The question is which of 11 elemental crystals has a shear modulus of 49.50 GPa, within 5.00 GPa. The shear modulus is calculated for one candidate at a time with LDA in Quantum ESPRESSO.

For each candidate, the table below gives the volume per atom obtained in previous calculations.

| candidate | structure | volume per atom (Å³) |
|---|---|---|
| Si | diamond | 19.69 |
| Se | P3_121 | 22.94 |
| Ge | diamond | 22.18 |
| Ge | P4_2/mnm | 25.19 |
| W | bcc | 15.36 |
| Tl | bcc | 27.16 |
| V | bcc | 12.54 |
| Ag | fcc | 16.04 |
| Co | hcp | 10.00 |
| Fe | fcc | 9.60 |
| Cu | fcc | 10.88 |

In earlier results for elemental crystals, the volume per atom and the shear modulus mostly move in opposite directions, a larger volume per atom corresponding to a lower shear modulus. This trend directs the search.

Fe is calculated first and gives 203.26 GPa. This is too high, so a crystal with a larger volume per atom is taken next: Ge (P4_2/mnm), with a volume per atom of 25.19 Å³. It gives 35.99 GPa. The last two results, connected by a straight line, point to a volume per atom of about 23.93 Å³. The next candidate is therefore Se, whose volume per atom of 22.94 Å³ is closest. Its result is 25.19 GPa. Against the expected tendency, Se lies further from the target than the previous candidate. The volume per atom is thus not the only factor, and the search goes on. Being below the target, the result points to a crystal with a smaller volume per atom. For Si, with 19.69 Å³, the calculation gives 63.22 GPa. A linear estimate from the last two results puts the target near a volume per atom of 20.86 Å³. The closest remaining candidate is Ge (diamond), with 22.18 Å³, which yields 50.14 GPa. With this result the search among the crystals is complete, after five runs.